This search finds the biaxial strain in the (0001) plane that brings the band gap of LiAlO2 (R-3m) to 7.06 eV, with a tolerance of 0.06 eV. All runs were done with r2SCAN in the unnamed code. Before these calculations, all structures had been relaxed with PBEsol. For this question, the choice is limited to -2.4, -1.2, 0, +1.2 and +2.4 %, since those are the only settings at which runs are possible.

At 0 %, the result is 7.38 eV. That is too high, and a single run does not tell us which way to move. A second run at −1.2 % gives 7.73 eV.

Fitting a straight line to the last two runs gives about +1.1 %. The nearest available setting, +1.2 %, yields 7.02 eV. That meets the target within the tolerance, which ends the search after three runs.